Which of 11 crystals of space group Pmm2 that contain platinum has a transverse speed of sound of 2.27 km/s, within 0.02 km/s? To find out, the transverse speed of sound was calculated for one candidate after another with EAM in LAMMPS 22 Jul 2025.

The mean atomic mass of each candidate is already known and is listed in the table below.

| candidate | mean atomic mass (u) |
|---|---|
| Co4NiCu5Pt2 | 83.5 |
| Co2Ni6Pd3Pt | 82.0 |
| Fe3CoNi5Pt3 | 92.1 |
| Fe3CoNi4Pt4 | 103.5 |
| FeCo2Pt | 92.2 |
| AlCoNiPt | 84.9 |
| Fe4Ni2PdPt | 80.3 |
| Fe2Co2Ni3Pt | 75.1 |
| Co3Ni2Pt3 | 109.9 |
| Co2Ni3Pd2Pt | 87.7 |
| NiCu5AgPt | 84.9 |

Earlier results for crystals of space group Pmm2 that contain platinum show that those with a higher mean atomic mass mostly have a lower transverse speed of sound, and this was used to guide the choice of candidates.

First, FeCo2Pt was calculated, and the result is 1.84 km/s. As this is too low, a crystal with a lower mean atomic mass was needed, and Fe2Co2Ni3Pt, at 75.1 u, gives 2.28 km/s. The result is within the tolerance of the target, which means this is the crystal being looked for. The search took two runs.